Using SIESTA 5.4.2 and vdW-DF-cx, the mean nearest-neighbour distance of 14 crystals of space group P3m1 is calculated candidate by candidate until one reaches 2.46 Å within 0.03 Å.

For every candidate, the mean atomic mass is known in advance:

| candidate | mean atomic mass (u) |
|---|---|
| Mo2SeS3 | 61.2 |
| Ti2W2Se5S3 | 79.5 |
| Si3Sn | 50.7 |
| AlGaAsN | 46.4 |
| HfV2CN2 | 53.4 |
| SrCd2SbP | 93.0 |
| Al3PN2 | 23.3 |
| Ga2In2BiAs3 | 100.4 |
| HfSiC2 | 57.6 |
| TaIN | 107.3 |
| Cu2AgAu | 108.0 |
| NbReTe3S | 115.7 |
| In2Ag3Au3Sn | 140.3 |
| NbSbCl | 83.4 |

For crystals of space group P3m1, a higher mean atomic mass mostly goes with a larger mean nearest-neighbour distance, as earlier results show. We use this to choose. A first calculation on Al3PN2 returns 1.98 Å. As the value falls short of the target, the next candidate should have a higher mean atomic mass. This is Ti2W2Se5S3, at 79.5 u, which gives 2.50 Å. To bring the value down, Mo2SeS3 is calculated (mean atomic mass 61.2 u, lower): 2.44 Å. Since this crystal meets the target, the search is complete after three runs.